Picking from crystals that contain indium by maximum zone-centre phonon frequency without LO shift

The aim is a crystal with a maximum zone-centre phonon frequency without LO shift of 147.7 cm⁻¹, within 20.0 cm⁻¹, chosen from 9 crystals that contain indium. Candidates are calculated one by one with MACE-MPA-0 in MACE 0.3.16.

The table below lists the mean nearest-neighbour distance of every candidate, taken from earlier calculations.

```
candidate,structure,mean nearest-neighbour distance (Å)
In3Ni9C,P4/mmm,2.3485
In2Ni3Au,I4mm,2.5591
ScInSe3,Cm,2.6653
In7As2P5,R3m,2.5999
ScAl2InN4,P2/m,2.1273
In3Sn,Pmmn,3.3206
LuGa2InO6,Cm,1.9594
GaIn2Sb3,I-4m2,2.7824
TiInN2,C2/m,2.1541
```

For crystals that contain indium, I know from earlier results that the maximum zone-centre phonon frequency without LO shift mostly falls as the mean nearest-neighbour distance rises. Where I need a lower maximum zone-centre phonon frequency without LO shift, I pick a candidate whose mean nearest-neighbour distance is larger. My first choice is LuGa2InO6, with a result of 661.6 cm⁻¹. Too high, then. I move to GaIn2Sb3, whose mean nearest-neighbour distance is larger at 2.7824 Å, and get 188.3 cm⁻¹. Since the value lies above the target, I choose a crystal with a larger mean nearest-neighbour distance. This is In3Sn (3.3206 Å), which gives 96.6 cm⁻¹. So the search finds nothing. My results, read together with the rule behind the search, put the wanted mean nearest-neighbour distance between 2.7824 Å and 3.3206 Å, yet I have no untried candidate in that range. For reference, the closest value was the one for GaIn2Sb3, 188.3 cm⁻¹.